The aim is the share of Nb replaced by Ti that brings the lattice parameter c of NbN (NiAs type) to 5.5154 Å, within 0.0050 Å. Calculations with PBE in Quantum ESPRESSO 7.5 answer this. Calculations are available only at 0, 5.56, 12.5 and 25 %.

The calculation at 5.56 % comes first and gives 5.5462 Å. The value is too high. Since a single run gives no direction, a second run follows at 25 %, giving 5.4627 Å. A straight line through the last two runs reaches the target at about 12.7 %. The nearest available setting, 12.5 %, gives 5.5122 Å. This is within tolerance of the target, and the search ends.